## A target band gap among films that contain cadmium

The aim of this search is to find which of 14 films that contain cadmium has a band gap of 0.519 eV, within 0.080 eV. The band gap is calculated with PBEsol in GPAW for one candidate at a time.

For each candidate, the mean nearest-neighbour distance is already known from earlier calculations. These values are listed below.

| candidate | crystal structure | film | mean nearest-neighbour distance (Å) |
|---|---|---|---|
| Cd2HgSeS2(11-20) | P3m1 | 4.2 Å | 2.472 |
| AlCd(10-10) | R-3m | 6.0 Å | 2.891 |
| Mn2CdSi(110) | P4/mmm | 3.9 Å | 2.521 |
| SrCdSbF(100) | P4/nmm | 8.9 Å | 2.593 |
| Cd2SbAs(010) | – | 8 Å, Sb at the surface | 2.624 |
| CdSnPbTe3(11-20) | P3m1 | 4.4 Å | 2.882 |
| CdPb2S3(100) | Immm | 6.0 Å | 2.749 |
| Zn3CdO4(11-20) | P3m1 | 8.2 Å | 1.947 |
| ZnCd4Se3S2(100) | Imm2 | 4.2 Å | 2.411 |
| CdS(10-10) | wurtzite | 14.3 Å | 2.478 |
| Cd2AsCl(11-20) | R3m | 4.4 Å | 2.520 |
| Zr2Hf2ZnCd(110) | – | 9 Å, Cd at the surface | 2.818 |
| CdSe(10-10) | wurtzite | 7.5 Å | 2.564 |
| CdPbO2(010) | P2_1/m | 6.0 Å | 2.072 |

The choice was guided by a trend seen in earlier results for films that contain cadmium, namely that a larger mean nearest-neighbour distance mostly comes with a smaller band gap.

Starting with Zr2Hf2ZnCd(110), the calculated band gap is 0.000 eV. Since the result lies below the target, the next candidate should have a smaller mean nearest-neighbour distance. This is SrCdSbF(100), with 2.593 Å, and its calculation gives 0.537 eV. The result agrees with the target of 0.519 eV within the tolerance, and the search among the crystals ends here.